At which biaxial strain in the (0001) plane does the minimum direct gap of AlGa2InO6 (R3) come to 3.055 eV, within 0.005 eV? Calculations with PBEsol in Quantum ESPRESSO 7.5 are used to answer this. Results can be obtained for -4.5, -3, -1.5 and 0 %, and for no setting in between or beyond.

The first run, at −4.5 %, gives 3.070 eV. The first run used the setting at one end of the range. Its value was too high. Only settings on one side are left, so −3 % is next. It gives 3.057 eV. This is within the tolerance, and the search ends here.